Search over number of layers for WS2 (P6_3/mmc), target ionisation energy 5.20 eV within 0.03 eV, using LDA in PySCF. Structures were relaxed beforehand with PBE+D3(BJ). Runs are possible only at 1, 2, 3 and 4 layers.

At 4 layers the result is 5.02 eV. With the first run at an end of the range and its value too low, only one direction is left. Running 3 layers gives 5.06 eV. Moving further the same way, to 2 layers: 5.19 eV. This lies within tolerance. No further runs are needed.